We search for the biaxial strain in the (0001) plane at which the density of states near the Fermi level of LaNi5 (P6/mmm) equals 0.983 states/eV per atom within 0.002 states/eV per atom, using PBEsol in GPAW 26.7.0. Runs can only be done at -1.6, -0.8, 0, +0.8 and +1.6 %. Nothing in between is available.

The first run, at 0 %, gives 0.999 states/eV per atom.
Too high so far, and one run alone gives no direction. At +1.6 %, the second run yields 1.062 states/eV per atom.
Since the last step led away from the target, we go to the other side, to -0.8 %, and obtain 0.984 states/eV per atom.
That is close enough to the target of 0.983 states/eV per atom, so the search stops here after three runs.